## How the strain normal to the plane of Ta2O5 (Pmmn) responds to biaxial strain in the (001) plane

At which biaxial strain in the (001) plane does Ta2O5 (Pmmn) have a strain normal to the plane of 1.6 %, to within 0.1 %? We address this with PBEsol calculations in VASP 6.6.1. The set of possible settings was limited to -2.4, -1.2, +1.2 and +2.4 %.

Run one is at −1.2 %, with a result of 0.7 %. The result so far is too low. It is known that a crystal that is stretched in a plane usually gets thinner across it. The next run therefore uses −2.4 %. It gives 1.6 %. The tolerance is met, and the search stops after two runs.